The goal is the pressure that brings the lattice parameter a of Al5GaAs3P3 (P3m1) to 3.884 Å, within 0.003 Å. We calculate with r2SCAN in the unnamed code. The data set contains runs at 0, 1, 2 and 4 GPa only.

The first run, at 0 GPa, gives 3.942 Å. So far the result is too high. Because pressure usually shortens the lattice parameters, the next run uses 2 GPa and obtains 3.911 Å. A linear estimate from the last two runs puts the target near 3.7 GPa. We run at 4 GPa, the closest setting available, and obtain 3.883 Å. The target, 3.884 Å, is reached within the tolerance, and the search stops.